### Finding a crystal with a chosen change in volume per atom among point defects in crystals that contain hafnium

There are 11 point defects in crystals that contain hafnium to choose from. We look for one with a change in volume per atom of −0.9 %, within 0.1 %. The change in volume per atom is calculated with r2SCAN+D3(BJ) in VASP, one candidate at a time. For each candidate, the distance to the site's neighbours is already known from previous calculations. The table collects them.

\begin{tabular}{lrrr}
\hline
candidate & crystal structure & defect & mean distance to neighbours (Å) \\
\hline
ZrHf3Te4Se4 & P3m1 & P-doped, cell of 36 atoms & 2.5223 \\
HfTaSnSe6 & P3m1 & Bi-doped, cell of 36 atoms & 2.7950 \\
ZrHf4S10 & C2/m & 10\% As & 2.7045 \\
HfSnSe4 & P-3m1 & 16.7\% Nb & 2.6104 \\
ZrHf2SeS5 & P3m1 & Cl-doped, cell of 36 atoms & 2.6435 \\
ZrHfTeSe3 & Pm & Nb-doped, cell of 24 atoms & 2.6543 \\
ZrHf2TiSe8 & P-3m1 & 3.12\% Bi & 3.0418 \\
HfS2 & CdI2 type & Te-doped, cell of 27 atoms & 2.8531 \\
ZrHfTe2S2 & Pm & 12.5\% As & 2.6044 \\
HfSnSe3S & P3m1 & Cl-doped, cell of 24 atoms & 2.7801 \\
ZrHfSe2S2 & P-3m1 & V-doped, cell of 24 atoms & 2.4581 \\
\hline
\end{tabular}

For point defects in crystals that contain hafnium, earlier results link two properties. A larger distance to the site's neighbours mostly comes with a larger change in volume per atom. We pick candidates with this in mind.

We begin with ZrHfTe2S2 with 12.5% As, which gives −0.3 %. The last result is too high. We therefore try P-doped ZrHf3Te4Se4, whose distance to the site's neighbours of 2.5223 Å is smaller. This gives −0.9 %. This crystal meets the tolerance. The search ends after two runs.